Finding the strain along [111] under uniaxial stress that gives ZnSe (zinc blende) a target mean nearest-neighbour distance

Target: a mean nearest-neighbour distance of 2.4202 Å ± 0.0010 Å for ZnSe (zinc blende). The setting varied is strain along [111] under uniaxial stress, and each run is a PBEsol calculation in Quantum ESPRESSO. The available settings are limited to -2, -1, 0, +1 and +2 %.

The first run, at 0 %, gives 2.4378 Å. The value so far is too high. Since stretching a crystal usually moves its atoms apart, the next run used -1 %, which gave 2.4284 Å. Drawing a straight line through the last two results puts the target near -1.9 %. At -2 %, the nearest setting available, the value is 2.4197 Å. The result falls within the tolerance, which completes the search.